We sought the biaxial strain in the (001) plane at which the Fermi velocity of YSe (rock salt) reaches 9.014 ×10⁵ m/s, within 0.020 ×10⁵ m/s, using r2SCAN+rVV10 calculations in VASP. Runs can be carried out only at -3, -2, -1 and 0 %, with no intermediate settings.

The first run, at -1 %, gives 8.777 ×10⁵ m/s.
This falls below the target, so a second run at -2 % was needed to see which way to proceed, and it gives 8.888 ×10⁵ m/s.
According to a linear estimate from the last two runs, the target is reached at about -3.1 %. At -3 %, the closest available setting, we find 9.000 ×10⁵ m/s.
This agrees with the target of 9.014 ×10⁵ m/s within the tolerance, and the search therefore ends here.